### Finding the biaxial strain in the (100) plane at which LaLuO3 (Pnma) reaches a target mean nearest-neighbour distance

I looked for the biaxial strain in the (100) plane that brings the mean nearest-neighbour distance of LaLuO3 (Pnma) to 2.2064 Å, within 0.0020 Å, using r2SCAN in VASP and trying one setting after another. Runs are possible only at -3.6, -2.4, -1.2 and 0 %, so that is the set of settings to choose from.

The first run, at 0 %, gave 2.2428 Å.

Since the value was too high and stretching a crystal usually moves its atoms apart, the sensible next step was -1.2 %. It gave 2.2318 Å.

A straight line through the last two runs reaches the target at about -4.0 %, and the nearest setting available is -3.6 %, which gave 2.2073 Å.

Since this lies within the tolerance, the search was complete after three runs.